Here is the question. At which biaxial strain in the (001) plane does the band gap of LaAl2BiO6 (P4_2/mcm) reach 4.07 eV, within 0.01 eV? We answer it with HSE06@PBE calculations in GPAW. The atoms were not relaxed in these runs. That step had been done before, with r2SCAN. The catch is that runs exist for -3, -2, -1 and 0 % and for nothing in between.

Start with 0 %. The value comes out at 4.23 eV. With the extreme setting yielding an excessive value in the first run, the remaining candidates all lie on a single side. The subsequent calculation at -1 % returns 4.15 eV. A linear estimate from the last two points puts the target near -2.0 %. We run at -2 %, the closest available setting. That gives 4.07 eV. That result falls inside the tolerance. The search ends here, with three runs in total.